To identify which of 8 films with (10-10) faces that contain indium reaches a density of states near the Fermi level of 1.12 states/eV per atom within 0.03 states/eV per atom, the density of states near the Fermi level is calculated candidate by candidate with PBEsol as implemented in Quantum ESPRESSO 7.5. Earlier calculations provide the mean nearest-neighbour distance for each candidate, as summarized below.

```
candidate        crystal structure                     film  mean nearest-neighbour distance (Å)
Nb3InN4(10-10)                   –  10 Å, In at the surface                                 2.17
In3Ag2(10-10)                P-3m1                   12.2 Å                                 2.81
Sc3HfIn2(10-10)                  –   9 Å, Hf at the surface                                 2.91
Sc2In(10-10)              P6_3/mmc                   17.3 Å                                 2.93
InNi(10-10)                 P6/mmm                   12.0 Å                                 2.56
Y2In(10-10)               P6_3/mmc                   18.5 Å                                 3.12
LaInPt(10-10)                P-62m                    6.6 Å                                 2.84
Ti2InN3(10-10)               P-3m1                    8.0 Å                                 1.93
```

For films with (10-10) faces that contain indium, it is known from earlier results that the density of states near the Fermi level is mostly higher where the mean nearest-neighbour distance is larger. This relation served as a guide in the search. The search is begun with LaInPt(10-10), giving 0.82 states/eV per atom. This result is too low, so a crystal with a larger mean nearest-neighbour distance is taken next: Y2In(10-10), with a mean nearest-neighbour distance of 3.12 Å. It gives 1.13 states/eV per atom. This crystal is therefore the one that was sought, and the search was concluded after two runs.